Which biaxial strain in the (001) plane gives FeO (rock salt) a strain normal to the plane of 1.53 %, within 0.30 %? Each run is an LDA calculation in VASP 6.6.1. Only the settings -2, -1, +1 and +2 % are open for runs.

First run at +2 %: -2.24 %. The value so far is too low. Since a crystal that is stretched in a plane usually gets thinner across it, the next setting is +1 %, which gives -1.22 %.

On a straight line through the last two runs, the target falls at about -1.7 %. The run at -2 %, closest to that, gives 3.46 %. The last two points put the target near -0.8 % on a straight line. Run at -1 %, the nearest available, gives 1.45 %. This is within the tolerance, so the search ends.